Locating a target minimum direct gap within a set of crystals of space group R3 that contain nitrogen

Calculations with VASP at the HSE06 level were carried out candidate by candidate to find which of 11 crystals of space group R3 that contain nitrogen has a minimum direct gap of 0.62 eV within 0.10 eV. Prior to these calculations, all structures were relaxed with r2SCAN. The table below gives the known mean atomic mass for all candidates.

```
candidate    mean atomic mass (u)
Cd2Ge2Br3N3                  65.2
Ga2BN3                       32.0
Ga5InN6                      45.6
ScGa5N6                      39.8
Ga2InN3                      49.4
AlGa2N3                      34.7
Cd2Ge2N3Cl3                  51.8
AlIn5N6                      57.1
Ga5BN6                       37.0
AlGa5N6                      38.3
AlB5N6                       13.8
```

For crystals of space group R3 that contain nitrogen, earlier results indicate that the minimum direct gap is mostly smaller where the mean atomic mass is higher. We use this to guide the choice. Calculated first, AlIn5N6 has a minimum direct gap of 1.29 eV. With the result above the target, we turned to Cd2Ge2Br3N3, whose mean atomic mass of 65.2 u is higher, and found 0.65 eV. This crystal is therefore the one that was looked for, and the search ends after two runs.